## Finding a crystal with a given minimum direct gap among crystals that contain potassium

This example searches among 13 crystals that contain potassium. The goal is a minimum direct gap of 2.653 eV, within 0.200 eV. Each run calculates one candidate with HSE06@PBE in GPAW. The structures used here come from an earlier relaxation with r2SCAN.

For every candidate we already know the mean atomic mass. The table gives it.

| candidate | structure | mean atomic mass (u) |
|---|---|---|
| KAs4BrO6 | P6/mmm | 42.9 |
| KNaBeF4 | P6_3 | 21.0 |
| K3BiCl6 | Fm-3m | 53.9 |
| K3SiCl7 | P4/mbm | 35.8 |
| K2HgO2 | I4/mmm | 62.2 |
| K3NbO8 | I-42m | 28.2 |
| KMgBi | P4/nmm | 90.8 |
| K2HN | R3m | 23.3 |
| RbKTe3 | Cmc2_1 | 101.5 |
| K2AgSbCl6 | Fm-3m | 52.1 |
| K3NaTe2O8 | P-3m1 | 37.4 |
| K6ZnSe4 | P6_3mc | 56.0 |
| KBiS2 | R-3m | 78.0 |

Among crystals that contain potassium, a higher mean atomic mass mostly goes with a smaller minimum direct gap. This is known from earlier results, and it guides our choice.

The search begins with KAs4BrO6, which gives 4.489 eV. The value is above the target. The next candidate should have a higher mean atomic mass. We take K6ZnSe4, whose mean atomic mass is 56.0 u. The result is 2.547 eV. This crystal meets the target of 2.653 eV. We stop after two runs.